The aim was to find the biaxial strain in the (100) plane for which Zn2Al3InO8 (Cm) has a minimum direct gap of 2.124 eV, to a tolerance of 0.006 eV. Calculations were carried out with PBE+D3(BJ) in CP2K. All calculations were carried out on structures relaxed beforehand with PBE. Runs are available at -4.5, -3, -1.5 and 0 % and at no other settings.

The first calculation, at −3 %, gave 2.163 eV. The result lies above the target. To establish the trend, a second point was calculated at −1.5 %, giving 2.136 eV.

Since the step did not go far enough, the next point was taken beyond it, at 0 %, giving 2.104 eV. Although the target of 2.124 eV is bracketed by the results for −1.5 % and 0 %, two neighbouring settings, neither lies within the tolerance, so the search stops without a match. The closest result is 2.136 eV, obtained with −1.5 %. Interpolating linearly, the target would be reached at roughly −0.9 %.

For reference, the runs described above are summarised below in chronological order.

\begin{tabular}{lr}
\hline
strain (\%) & minimum direct gap (eV) \\
\hline
-3 & 2.163 \\
-1.5 & 2.136 \\
0 & 2.104 \\
\hline
\end{tabular}